Finding the biaxial strain in the (100) plane that gives MgCd3Sn2O8 (Pm) a set density

The task is to set the biaxial strain in the (100) plane so that the density of MgCd3Sn2O8 (Pm) is 6.909 g/cm³, give or take 0.020 g/cm³. We use SevenNet-l3i5 calculations in SevenNet 0.13.0. Only the following settings are possible for the runs: -2, -1, 0, +1 and +2 %.

The first result, at -1 %, is 6.834 g/cm³.

The result was too low, so the setting had to change. From physics, stretching a crystal usually lowers its density. This points to -2 %, which gave 6.911 g/cm³.

So the target of 6.909 g/cm³ is met within the tolerance. It took two runs.